**Adjusting biaxial strain in the (0001) plane to set the strain normal to the plane of Si3Ge (R3m)**

The question is at which biaxial strain in the (0001) plane the strain normal to the plane of Si3Ge (R3m) equals -0.49 %, to within 0.10 %. It is answered by PBEsol calculations carried out in GPAW. Runs are available only at the following settings: -2.4, -1.2, +1.2 and +2.4 %.

The initial calculation at +2.4 % yields -1.00 %. The current result is too low. It is known that a crystal that is stretched in a plane usually gets thinner across it. Accordingly, -1.2 % is chosen next. Result: 0.55 %. Assuming a linear dependence between the last two runs gives +1.2 %. The closest setting available, +1.2 %, yields -0.51 %. The search is terminated: the tolerance is satisfied after three runs.